This section describes how I searched for the share of Ge replaced by Si at which the lattice parameter a of ZrCo6Ge6 (P6/mmm) equals 4.860 Å within 0.004 Å, with calculations at the LDA level in GPAW 26.7.0. Only 0, 33.3, 66.7, 83.3 and 100 % can be used as settings.

Starting at 100 %, I obtain 4.822 Å. The value from the first run, taken at an end of the range, was too low. The settings left to try all lie on the same side of it. Of these, 83.3 % is next, with a result of 4.848 Å. That moved the result toward the target without reaching it, so the next run was further along, at 66.7 %. It yields 4.869 Å. I could not find a setting within the tolerance. The target of 4.860 Å falls between the results for the adjacent settings 66.7 % and 83.3 %. The nearest result is that of 66.7 %, 4.869 Å. Linear interpolation between the two gives an estimate of about 74 % for the target.